## Target mean nearest-neighbour distance of Ti2SnPbO6 (P4/mmm) reached through the pressure

At which pressure does the mean nearest-neighbour distance of Ti2SnPbO6 (P4/mmm) come to 2.1326 Å, within 0.0008 Å? This is determined with MACE-MPA-0 in MACE. Calculations are available for 0, 1.5, 3 and 4.5 GPa only.

The search is started at 3 GPa, which gives 2.1274 Å. So far the value is too low. 1.5 GPa is tried next, since pressure usually brings the atoms closer together. It gives 2.1327 Å. With this, the tolerance is satisfied. In total, two runs were made. An interpolation between the runs gives about 1.53 GPa as the setting for exactly 2.1326 Å.